The target is a density of 12.389 g/cm³ ± 0.040 g/cm³ for Ta5Al2C3 (R-3m). The pressure is varied, and each setting is evaluated with SevenNet-l3i5 in SevenNet 0.13.0. Runs can be carried out at 0, 4, 8 and 16 GPa and at no other settings.

The first run, at 0 GPa, gave 11.919 g/cm³. It is known that pressure raises the density. Because the current value is too low, 4 GPa was chosen next, and it yielded 12.157 g/cm³. Joining the last two results by a straight line puts the target at roughly 7.9 GPa. At 8 GPa, the nearest available setting, the result was 12.379 g/cm³. This lies within the tolerance, and the search was completed.